## Which of the crystals of space group C2/m reaches the wanted band gap?

We search 11 crystals of space group C2/m for one with a band gap of 1.4 eV, within 0.3 eV, and calculate each candidate in turn with HISS+SOC in the unnamed code.

The known mean atomic mass of every candidate appears in the following table.

| candidate | mean atomic mass (u) |
|---|---|
| MgBi2O6 | 59.81 |
| BaW2O6 | 66.78 |
| MgAs2O6 | 30.02 |
| MgNb2O6 | 34.01 |
| SrW2O6 | 61.25 |
| MgTa2O6 | 53.58 |
| GeSn2Te2Se2 | 103.31 |
| BaW2S6 | 77.49 |
| GeSn2Se4 | 89.42 |
| MgV2O6 | 24.69 |
| BaW2Se6 | 108.76 |

We choose candidates using a trend from earlier results for crystals of space group C2/m: where the mean atomic mass is higher, the band gap is mostly smaller.

The first candidate is MgBi2O6, and its band gap comes out as 2.6 eV.

This is too high, so we move to a crystal with a higher mean atomic mass: BaW2S6, with 77.49 u. It gives 1.6 eV.

The search therefore ends with this crystal as the one we are looking for.